This search goes through 12 crystals that contain nitrogen to find one with a density of 6.31 g/cm³ within 0.20 g/cm³. Candidates are calculated one by one using MACE-MPA-0 in MACE.

For every candidate, the mean atomic mass is known beforehand and listed here.

```
candidate	structure	mean atomic mass (u)
Ga2AsN	P3m1	57.09
Hf2Si2GeSnN8	Pm	51.18
MnFe3N	Pm-3m	47.30
Ti5Mo2C3N4	Cm	37.38
ZrInN2	P4/mmm	58.51
TaNb3N4	P3m1	64.46
Al2Ga3InN6	Cm	38.50
Nb2WCN2	P3m1	68.28
TmN	rock salt	91.47
Cr2WMoN4	P3m1	54.98
TiCr2MoN4	P2/m	37.98
GaIn3N4	Pmm2	58.78
```

Within crystals that contain nitrogen, earlier results link the two properties. Crystals with a higher mean atomic mass mostly have a higher density, and we pick the next candidate with this in mind.

1. The search begins with Cr2WMoN4. Its density is 9.83 g/cm³.
2. We are above the target. The next crystal, Ti5Mo2C3N4, has a lower mean atomic mass (37.38 u) and gives 6.29 g/cm³.

This is the one we were looking for, found after two runs.